**Finding a crystal with a given ionisation energy among films with (110) faces**

There are 9 films with (110) faces to choose from. We want an ionisation energy of 5.18 eV, with a tolerance of 0.09 eV. GPAW computes one candidate at a time with PBEsol. The band gap of every candidate is known from earlier calculations. It is shown below.

```
candidate,crystal structure,film,band gap (eV)
LuAuSn(110),half-Heusler,4.6 Å,0.241
KF(110),rock salt,5.6 Å,4.485
NaLiCl2(110),P4/mmm,13.4 Å,5.337
GeSnSeS(110),Pmc2_1,11.7 Å,0.800
Si(110),C2/m,"6.5 Å, H-capped",2.053
SrCaPBr(110),P4/mmm,6.1 Å,0.913
HgSe(110),–,"9 Å, Se at the surface",0.560
Mg2Si(110),antifluorite,4.5 Å,0.526
LiInSe2(110),I-42d,4.2 Å,2.291
```

Among films with (110) faces, a larger band gap mostly goes with a higher ionisation energy. Earlier results show this. We use it to pick the next candidate. LuAuSn(110) is calculated first. Its ionisation energy is 3.89 eV. The result lies below the target. So we move to a larger band gap. LiInSe2(110), with 2.291 eV, gives 5.99 eV. A linear estimate asks for a band gap of about 1.500 eV. Of the remaining crystals, Si(110) is nearest, with 2.053 eV. This gives 5.17 eV. That is the crystal we wanted. The search took three runs.